The aim of this experiment is to find the strain along [001] under uniaxial stress at which ZrSi2Ge4SnO16 (Cm) has a volume per atom of 9.603 Å³, with a tolerance of 0.005 Å³. The runs use r2SCAN in VASP. We can perform runs at -2.4, -1.6, -0.8 and 0 %, but at no other settings.

At 0 %, the starting point, the calculation gives 9.708 Å³. The present result is too high, and stretching a crystal usually gives it more volume. This points to -0.8 % as the next setting. There the value comes out at 9.674 Å³. Assuming a straight-line dependence through the last two runs, the target would be met at about -2.47 %. At -2.4 %, the nearest available setting, the result is 9.605 Å³. This value satisfies the tolerance, so the protocol stops at this point.